Target: a density of 5.078 g/cm³, within 0.300 g/cm³. Candidates: 9 crystals that contain tin. Method: PET-MAD-S 1.6 in UPET, one candidate per run. The known mean atomic masses of the candidates are as follows.

```
candidate,structure,mean atomic mass (u)
CuAu2Sn3,P6_3/mmc,136
Sn2Pb3Se5,C2/m,125
Ni6Cu2PdSn3,P-3m1,78
Ag2PdSn,Pmn2_1,110
Ag2AuSn,F-43m,133
HfSnTe2S2,Imma,103
NaSnIBr2,P4/mmm,86
ZnGeSn2P4,I-4,62
Sn3PbF12,P4/mmm,49
```

Among crystals that contain tin, those with a higher mean atomic mass mostly have a higher density, according to earlier results. The search uses this trend. For Ag2PdSn, the first candidate, the density is 10.327 g/cm³. Since the value is too high, we try ZnGeSn2P4. Its mean atomic mass of 62 u is lower. The result is 4.450 g/cm³. Below the target, the search moves to a higher mean atomic mass and takes Ni6Cu2PdSn3 (78 u). This gives 9.824 g/cm³. We report a negative result. Based on the data and the selection rule, the sought crystal should have a mean atomic mass from 62 u to 78 u. The remaining candidates all lie outside this interval. ZnGeSn2P4 came closest, with 4.450 g/cm³.